We want the thickness of a film with (100) faces at which the density of states near the Fermi level of Si3GeC2 (I-4m2) comes to 0.202 states/eV per atom, give or take 0.006 states/eV per atom, and we are finding it with PBEsol in GPAW. For now, the set of settings we can run is limited to 4.9, 6.5, 8.2 and 9.8 Å.

First up is the run at 4.9 Å, which gives 0.288 states/eV per atom. A value that is too high from the very end of the range narrows things down to one side. Our next run therefore used 8.2 Å, and it returned 0.184 states/eV per atom. Between 4.9 Å and 8.2 Å the value crosses the target, so 6.5 Å was next. It gives 0.200 states/eV per atom. This is close enough to the target of 0.202 states/eV per atom, and we stop after three runs.